Data on TiCo6Mo (P-6m2): volume per atom versus biaxial strain in the (0001) plane

At which biaxial strain in the (0001) plane does the volume per atom of TiCo6Mo (P-6m2) come to 11.278 Å³, within 0.040 Å³? The question was answered with MACE-MPA-0 calculations carried out in MACE 0.3.16. Runs are available at -2.4, -1.2, 0, +1.2 and +2.4 % and at no other settings, which means the setting in question can only be one of these.

At 0 %, the first value obtained is 11.643 Å³. It is known that stretching a crystal usually gives it more volume. With the current value too high, this pointed the search toward -1.2 %, and the run there gave 11.456 Å³.

A linear estimate from the last two results places the target near -2.3 %. The closest setting available is -2.4 %, where the value is 11.275 Å³. This satisfies the tolerance, and the search is complete.